**The strain along [110] under uniaxial stress at which TaNbC2 (P4/mmm) reaches a chosen maximum zone-centre phonon frequency without LO shift**

For TaNbC2 (P4/mmm), the aim was to find the strain along [110] under uniaxial stress at which the maximum zone-centre phonon frequency without LO shift reaches 623.0 cm⁻¹, to within 0.5 cm⁻¹. The calculations were made with WC in SIESTA. The calculations can only be carried out at -0.75, 0, +0.75 and +1.5 %, so the answer is limited to these settings.

A first run at -0.75 % gave a value of 618.3 cm⁻¹.

0 % was tried next, because the first run, made at the end of the range of settings, gave a value that was too low and left candidates on one side only. It gave 623.0 cm⁻¹.

As this is within the tolerance, no further runs were needed. The search took two runs in total.